The target is a minimum direct gap of 1.396 eV for WMoS4 (single layer). A deviation of up to 0.020 eV is acceptable. We change the biaxial strain in its plane and calculate with PBEsol in GPAW. Keep in mind that only a few settings are available. They are 0, +1, +2 and +4 %.

Let us start with 0 %. The result is 1.803 eV. The first run sat at one end of the range of settings, and its result came out too high. That leaves settings on one side only. The next run, at +1 %, gives 1.707 eV.

A straight line through the two latest points crosses the target at roughly +4.2 %. So we go to +4 %, the nearest setting. This gives 1.406 eV. We have hit the target within the tolerance. The search is over.